Target: bulk modulus of 62.00 GPa, tolerance 0.50 GPa. Candidates: 10 crystals of space group Pm that contain arsenic. Method: PET-OMAD-S+D3(BJ). Program: UPET. Calculations are made one candidate at a time.

For each candidate, the formation energy from earlier calculations is as follows.

```
candidate,formation energy (eV/atom)
Al3GaInAs5,-0.2828
Al3GaSbAs2P,-0.2677
In6SbAs4P,-0.0935
Ga4In4AsP7,-0.2379
Al3Ga2In5As10,-0.2082
Al3GaSb2As2,-0.1783
Al2In4B2Sb3As5,0.0812
Al3GaAs2P2,-0.3990
Ga4In4As7P,-0.1880
Al5Ga2In3As10,-0.2572
```

Among crystals of space group Pm that contain arsenic, a higher formation energy has mostly gone with a lower bulk modulus in earlier results. The next candidate is chosen on this basis.

The search begins with Al3GaAs2P2, which gives 78.65 GPa. Since the value exceeds the target, the search moves to a higher formation energy. Al3GaSb2As2, at -0.1783 eV/atom, gives 61.96 GPa. The search is complete: the crystal sought has been identified after two runs.